## Finding a crystal with a target effective hole mass among crystals that contain selenium

Which of 11 crystals that contain selenium reaches an effective hole mass of 0.130 mₑ within 0.009 mₑ? I address this with r2SCAN+D4 calculations in VASP, one candidate after another. All structures were relaxed with PBE+D3(BJ) prior to the calculations reported here. Earlier calculations give the band gap for each candidate, as summarised below.

| candidate | structure | band gap (eV) |
|---|---|---|
| Sb4TeSe3S2 | Cm | 0.4 |
| Al3GaIn4Se4S4 | Pm | 1.5 |
| Al8Te3Se3S2 | P3m1 | 1.0 |
| In2SeS | P-3m1 | 0.9 |
| Bi2Sb6Te6SeS5 | Pm | 0.7 |
| Bi2Sb2Te3Se3 | Cm | 0.4 |
| Ga3InTe2Se2 | P3m1 | 0.7 |
| In4Se3S | Pmn2_1 | 0.9 |
| Bi4Se5S | C2/m | 0.4 |
| Bi2Sb2Te3Se3 | Pm | 0.5 |
| AlGaIn2Se2S2 | Pm | 1.4 |

I guide the selection by a trend seen in earlier results for crystals that contain selenium: a larger band gap mostly comes with a larger effective hole mass.

I begin with Bi2Sb2Te3Se3 (Cm) and find an effective hole mass of 0.093 mₑ.

The value lies below the target, so I select Bi2Sb2Te3Se3 (Pm), with a larger band gap of 0.5 eV. I find 0.126 mₑ.

This crystal is the one sought, as its value is close enough to 0.130 mₑ to meet the tolerance.